### Which of the crystals that contain potassium has the wanted transverse speed of sound

There are 12 crystals that contain potassium to choose from. We want one with a transverse speed of sound of 2.872 km/s, give or take 0.100 km/s. We calculate one candidate at a time with PET-OMat-S in UPET 0.3.1. We already have the volume per atom for each candidate from earlier calculations. Here they are.

| candidate | structure | volume per atom (Å³) |
|---|---|---|
| KPdF3 | cubic perovskite | 15.90 |
| KPd2As2 | P4/mmm | 20.63 |
| KAlC2O6 | R-3 | 11.87 |
| KLaHf2O6 | Pmm2 | 14.09 |
| K2IrMoO6 | P4/mmm | 12.42 |
| K4Na2Al2AsP3 | Cm | 26.35 |
| CsK3Ag2Bi2 | Pm | 39.75 |
| RbKCo2F6 | Fm-3m | 14.32 |
| K3Co2Cl7 | I4/mmm | 25.56 |
| K4BeSb2 | R-3m | 41.30 |
| K2SiF6 | Fm-3m | 15.65 |
| K2NbVO6 | P4/mmm | 12.46 |

I used a trend from earlier results for crystals that contain potassium. In these, a larger volume per atom mostly comes with a lower transverse speed of sound. We start with KPd2As2. The result is 2.134 km/s. That value is too low. We move to a smaller volume per atom and take KLaHf2O6, whose volume per atom is 14.09 Å³. The result is 3.321 km/s. The last two results give a linear estimate of about 16.56 Å³ for the volume per atom. Among those left, KPdF3 is nearest, at 15.90 Å³. It gives 2.256 km/s. A linear estimate from the last two results gives a volume per atom of about 14.85 Å³. RbKCo2F6 is the closest of the remaining candidates, with 14.32 Å³. It gives 2.835 km/s. It meets the target within the tolerance. The search needed four runs to find this crystal.